### Finding the share of Ga replaced by Al that gives GaInSbAs (P3m1) a target lattice parameter c

We look for the share of Ga replaced by Al that brings the lattice parameter c of GaInSbAs (P3m1) to 7.147 Å, allowing a deviation of 0.001 Å. Each run uses PBEsol in VASP 6.6.1. Calculations can only be carried out at the following settings: 0, 33.3, 66.7 and 100 %.

We start at 0 %. The result is 7.150 Å. Next comes 66.7 %, which gives 7.142 Å. It is chosen because the first run, made at the extreme setting, gave a value that was too high, so only settings on the opposite side are left to try.

From a straight line through the two latest points, the target should be near 25 %. At 33.3 %, the nearest possible setting, we get 7.146 Å. The search is therefore complete after three runs, with the result within the tolerance.

Here are all the runs in the sequence in which they were done.

| share replaced (%) | c (Å) |
|---|---|
| 0 | 7.150 |
| 66.7 | 7.142 |
| 33.3 | 7.146 |